# Mean nearest-neighbour distance of AlP (zinc blende) as a function of shear strain between [110] and [001]

Goal: the shear strain between [110] and [001] where AlP (zinc blende)'s mean nearest-neighbour distance comes to 2.395 Å, within 0.001 Å. Calculations are done with GFN1-xTB in tblite. Runs are possible only at 0, +1.2, +2.4 and +3.6 %.

Start at +1.2 %. The result is 2.401 Å. This is too high. One run does not show which way to go. So a second run is made at 0 %. It gives 2.408 Å. Draw a straight line through the last two results. It meets the target near +2.2 %. So the next run is at +2.4 %, which gives 2.395 Å. That is close enough. The search took three runs.